# Screening crystals that contain phosphorus by band gap

Which of 11 crystals that contain phosphorus has a band gap of 0.280 eV, within 0.040 eV? We calculate the band gap for one candidate at a time, using AM05 in ABINIT. The crystal structures were relaxed beforehand with PBEsol, a different method from the one used for these values.

We start from what is known. The following table lists the mean atomic mass of each candidate.

| candidate | mean atomic mass (u) |
|---|---|
| Al2GaP3 (P3m1) | 36 |
| Al6AsP5 (P3m1) | 33 |
| LiBeP (P4/nmm) | 16 |
| AlGaInP3 (P3m1) | 51 |
| Ga4SbAsP2 (Pmm2) | 67 |
| GaInP2 (R3m) | 62 |
| AlGa2In3P6 (P3m1) | 58 |
| B4AsP3 (I-42m) | 26 |
| GaP (wurtzite) | 50 |
| LuZnAgP2 (P3m1) | 82 |
| Al4SbAsP2 (Pmm2) | 46 |

In earlier results for crystals that contain phosphorus, crystals with a higher mean atomic mass mostly show a smaller band gap. The choice of candidate follows this trend. The search opens with Al2GaP3, whose band gap turns out to be 1.494 eV. Too high. To bring the value down, we move to a higher mean atomic mass. The next candidate is LuZnAgP2 with 82 u, and it gives 0.289 eV. That value is near enough to the target, and we stop here with this crystal.